Aim: among 11 crystals that contain aluminium, find one with a band gap of 6.29 eV (tolerance 0.20 eV). Each candidate is calculated in turn with r2SCAN+rVV10, using VASP 6.6.1. Geometries: taken from a prior relaxation with PBE.

Known mean atomic mass for all candidates:

```
candidate          mean atomic mass (u)
Al2GaInO6 (R3)                     33.5
LaAl2B (P6_222)                    50.9
AlGa3In4N8 (Pm)                    50.5
AlNO4 (I-4)                        17.5
Al4Ga4P3N5 (Pm)                    34.4
GaAl3N4 (Pm)                       25.8
GaAlAs2 (R3m)                      61.6
ZrTaAlC (P-3m1)                    77.8
AlGaIn2As2N2 (P2)                  63.0
AlGaInSb3 (P3m1)                   96.1
TaAlO4 (Cmc2_1)                    45.3
```

Guide for the search: among crystals that contain aluminium, the mean atomic mass and the band gap have mostly moved in opposite directions in earlier results, a higher mean atomic mass going with a smaller band gap.

1. For AlGaInSb3, taken first, the calculated band gap is 0.00 eV.
2. Going to a lower mean atomic mass because the value is too low: Al2GaInO6, mean atomic mass 33.5 u, result 3.50 eV.
3. Too low, so next a crystal with a lower mean atomic mass: AlNO4 (mean atomic mass 17.5 u), which gives 6.27 eV.

This is the crystal sought (target 6.29 eV). Search stopped after three runs.